## Finding the biaxial strain in the (100) plane that gives HfSiCO6 (P1) a chosen band gap

The question here is at which biaxial strain in the (100) plane the band gap of HfSiCO6 (P1) reaches 4.658 eV, within 0.006 eV. We answer it with PBEsol calculations in VASP. The list of possible settings is short: 0, +1, +2 and +3 %. Nothing outside that list can be run.

The first run is at +2 %, and it gives 4.542 eV. The result is too low, and we need a second point to know which way to move. At 0 % we get 4.660 eV. That is within the tolerance of the target, so the search ends here.